Choice of biaxial strain in the (0001) plane for a target density in Li2TaNbO6 (R3)

Problem: at which biaxial strain in the (0001) plane does the density of Li2TaNbO6 (R3) reach 5.55 g/cm³, within 0.01 g/cm³? Calculations with CHGNet 0.3.0 in the chgnet package answer this. Runs can be carried out at 0, +1, +2 and +3 % and at no other setting.

Starting at 0 % gives 5.77 g/cm³. With the value too high, the next setting is chosen on the side indicated by physics: stretching a crystal usually lowers its density. This gives +2 %, with the result 5.63 g/cm³. The linear estimate from the last two runs is about +3.1 %. The next run is at the nearest setting, +3 %, and gives 5.55 g/cm³. The deviation from the target 5.55 g/cm³ is within the tolerance. The search ends here.

The complete sequence of runs is given in the following table.

```json
[
  {"strain (%)": 0, "density (g/cm³)": 5.77},
  {"strain (%)": 2, "density (g/cm³)": 5.63},
  {"strain (%)": 3, "density (g/cm³)": 5.55}
]
```